Screening crystals of four elements for a target effective electron mass

The effective electron mass of 10 crystals of four elements is to be calculated with r2SCAN in VASP, one candidate at a time, until one meets 0.323 mₑ within 0.020 mₑ.

The band gap of each candidate is known from earlier calculations and is listed in the following table.

<table>
<tr><th>candidate</th><th>structure</th><th>band gap (eV)</th></tr>
<tr><td>CsSnIBr2</td><td>P4/mmm</td><td>0.47</td></tr>
<tr><td>Cd5Te3SeS</td><td>Pm</td><td>0.67</td></tr>
<tr><td>Al2InP2N</td><td>Imm2</td><td>1.33</td></tr>
<tr><td>TiPbBi2O6</td><td>R3</td><td>2.32</td></tr>
<tr><td>Si3Ge2CN8</td><td>Pm</td><td>1.89</td></tr>
<tr><td>NaPb2BiO6</td><td>P4mm</td><td>0.63</td></tr>
<tr><td>SiSn3Se7S</td><td>P1</td><td>1.97</td></tr>
<tr><td>YScAlN3</td><td>P3m1</td><td>0.73</td></tr>
<tr><td>Ba2HfTiO6</td><td>P4mm</td><td>2.91</td></tr>
<tr><td>Ag4SeSO8</td><td>F222</td><td>1.11</td></tr>
</table>

Since earlier results for crystals of four elements show a larger band gap mostly accompanying a larger effective electron mass, the search among them relied on this tendency.

The search starts with Ba2HfTiO6, for which the effective electron mass is 0.721 mₑ. The result is above the target, so Si3Ge2CN8, with a smaller band gap of 1.89 eV, is calculated next and gives 0.495 mₑ. Following a linear estimate of about 1.11 eV for the band gap, we choose Ag4SeSO8, the closest remaining candidate at 1.11 eV, and obtain 0.417 mₑ. This is too high, so a crystal with a smaller band gap comes next: YScAlN3, whose band gap is 0.73 eV. It gives 0.311 mₑ. That places it within the tolerance, and the search concludes after four runs.